Looking through crystals of space group P-3m1 for a given net spin moment per atom

Of 9 crystals of space group P-3m1, I want the one whose net spin moment per atom is 1.32 μB, within 0.05 μB. Calculations with PBEsol in GPAW 26.7.0 are done for one candidate at a time. All structures had first been relaxed using rev-vdW-DF2.

The density of states near the Fermi level of each candidate is known from earlier calculations and is listed below.

| candidate | DOS within 0.2 eV of the Fermi level (states/eV per atom) |
|---|---|
| HfVSe2S2 | 0.32 |
| VSn2Se6 | 0.39 |
| FeCl2 | 0.76 |
| FeI2 | 1.46 |
| Hf2VSe6 | 0.30 |
| Zr2VSe6 | 0.36 |
| VPt2Se6 | 0.40 |
| VSnSe2S2 | 0.28 |
| CrTe2 | 0.50 |

For crystals of space group P-3m1, those whose density of states near the Fermi level is higher have mostly had a net spin moment per atom that is larger as well, according to earlier results. That guides which candidate comes next.

1. Starting with VPt2Se6, the net spin moment per atom is 0.14 μB.
2. Since the value is too low, a higher density of states near the Fermi level is needed. FeCl2 has 0.76 states/eV per atom and gives 1.33 μB.

With this, the crystal that meets the target of 1.32 μB is found, and the search ends.